# Picking one of the crystals with the rock-salt structure by its Fermi velocity

Out of 11 crystals with the rock-salt structure, which has a Fermi velocity of 5.588 ×10⁵ m/s, within 0.300 ×10⁵ m/s? I computed candidates one after another with PBEsol in SIESTA. Here are the candidates with their mean nearest-neighbour distance, taken from earlier calculations:

| candidate | mean nearest-neighbour distance (Å) |
|---|---|
| LuS | 2.6567 |
| ZnSe | 2.6514 |
| YTe | 3.0460 |
| SiC | 2.0254 |
| GaSb | 2.8681 |
| AsS | 2.6635 |
| GaAs | 2.6719 |
| GaP | 2.5601 |
| TiC | 2.1501 |
| InAs | 2.8441 |
| GaBi | 2.9624 |

Going by past results for crystals with the rock-salt structure, those with a larger mean nearest-neighbour distance mostly show a higher Fermi velocity, and the candidate is chosen accordingly. I started with AsS. Its Fermi velocity comes out as 12.379 ×10⁵ m/s. Too high. A smaller mean nearest-neighbour distance should help, so SiC (2.0254 Å) comes next and yields 5.154 ×10⁵ m/s. Linear estimate: the target sits at a mean nearest-neighbour distance near 2.0637 Å. Of the remaining candidates, TiC (2.1501 Å) is closest, giving 5.639 ×10⁵ m/s. It matches 5.588 ×10⁵ m/s, which ends the search after three runs.